## Locating a crystal with a chosen effective hole mass among crystals of three elements

Our target is an effective hole mass of 1.7 mₑ, within 0.1 mₑ, among 13 crystals of three elements. Candidates are calculated one at a time with LAK in VASP 6.6.1.

For reference, the table below lists the band gap of each candidate, taken from earlier calculations.

| candidate | band gap (eV) |
|---|---|
| LuScF6 (P2/m) | 6.346 |
| La2SO2 (P-3m1) | 3.519 |
| ScNbO4 (P-4m2) | 2.282 |
| YAlN2 (P4/mmm) | 0.922 |
| HfSnO4 (P-42_1m) | 3.470 |
| CsPt2S3 (R-3m) | 1.522 |
| Sr3P2O8 (R-3m) | 6.489 |
| SrHfSe3 (cubic perovskite) | 0.789 |
| Si2Ge3Sn (Cc) | 0.926 |
| ScBiO3 (P3m1) | 2.065 |
| CsSrH3 (cubic perovskite) | 3.340 |
| CuBiO2 (Immm) | 1.001 |
| AlIn3P4 (Pm) | 1.918 |

We are guided by earlier results for crystals of three elements, in which a larger band gap mostly came with a larger effective hole mass.

We begin with CsPt2S3, whose effective hole mass comes out at 1.4 mₑ.

Since the value is too low, the next candidate should have a larger band gap. We chose ScNbO4, with 2.282 eV, and found 1.3 mₑ.

Against expectation, the value for ScNbO4 moved away from the target, so the band gap is only part of the picture. We continue nonetheless. Since the value is too low, the next candidate should have a larger band gap. We chose CsSrH3, with 3.340 eV, and found 0.9 mₑ.

The rule of thumb fails for CsSrH3, whose result moved away from the target. The band gap is clearly not all that counts, but we keep going. Being below the target, this calls for a candidate with a larger band gap. LuScF6, at 6.346 eV, gives 2.4 mₑ.

The result exceeds the target, which points to a smaller band gap. We therefore take La2SO2 (3.519 eV) and obtain 1.7 mₑ.

That result lies within the tolerance, which makes this crystal the one sought. The search took five runs in total.